**A search of single layers for a prescribed in-plane Young's modulus**

One of 11 single layers is to be identified whose in-plane Young's modulus comes to 126.8 N/m, within 4.0 N/m. The candidates are calculated in turn with PET-MAD-S 1.6+D3(BJ) in UPET. Values of the mean nearest-neighbour distance are available for every candidate from prior calculations. They are given in the table.

```
candidate  mean nearest-neighbour distance (Å)
GeSeS                                     2.47
HfSeS                                     2.58
NaLuAsCl                                  2.77
SnSeS                                     2.62
ZnGa2S4                                   2.27
ScSbTeSe2                                 2.81
GaClO                                     2.26
ZnGa2O4                                   1.86
Sb2Se2O                                   2.50
ZnGa2Se4                                  2.40
WMoS4                                     2.40
```

The selection relies on a trend found earlier for single layers: a larger mean nearest-neighbour distance mostly accompanies a lower in-plane Young's modulus.

The first candidate is GeSeS, whose in-plane Young's modulus comes out as 60.3 N/m. This is too low, so a crystal with a smaller mean nearest-neighbour distance is taken next: ZnGa2O4, with a mean nearest-neighbour distance of 1.86 Å. It gives 192.9 N/m. The last two results, connected by a straight line, point to a mean nearest-neighbour distance of about 2.16 Å. The next candidate is therefore GaClO, whose mean nearest-neighbour distance of 2.26 Å is closest. Its result is 116.7 N/m. The three runs made did not yield the wanted crystal. Its mean nearest-neighbour distance is expected to lie between 1.86 Å and 2.26 Å, an estimate based on the results so far and on the rule that directed the search. Every untried candidate lies outside this interval. The closest value obtained was 116.7 N/m, for GaClO.